Using r2SCAN in the unnamed code, we calculate the elastic constant C13 of 14 crystals of space group I-4m2 one at a time until one reaches 36 GPa, within 3 GPa. Earlier calculations provide the mean nearest-neighbour distance for all of the candidates, summarised in the table that follows.

```
candidate,mean nearest-neighbour distance (Å)
Cd2HgSe2S,2.609
ZrHfO4,2.066
Zr2HfNbN4,2.249
AlGa2Sb3,2.660
CaCoNiSn2,2.683
In3SbP2,2.623
Li2ScInO4,2.128
Ga2CuPSe2,2.379
In5Sb2P3,2.635
PdSiGe,2.619
ZrHf2TaN4,2.239
MgCd2Se2S,2.565
BeCd2Se2S,2.417
In2AgBiSe2,2.703
```

For crystals of space group I-4m2, earlier results indicate that the elastic constant C13 is mostly lower where the mean nearest-neighbour distance is larger. This relation helps in choosing which candidate to try.

The first candidate is In5Sb2P3, and its elastic constant C13 comes out as 43 GPa.

Since the value is too high, we move to a crystal with a larger mean nearest-neighbour distance, namely CaCoNiSn2 at 2.683 Å. Its result is 59 GPa.

Contrary to the expected tendency, CaCoNiSn2 lies further from the target. The mean nearest-neighbour distance alone does not decide the outcome, and we continue. Being above the target, this result leads us to In2AgBiSe2, which has a larger mean nearest-neighbour distance of 2.703 Å. The calculation returns 38 GPa.

The search thus ends with this crystal, which matches the target of 36 GPa within the tolerance. In total it took three runs.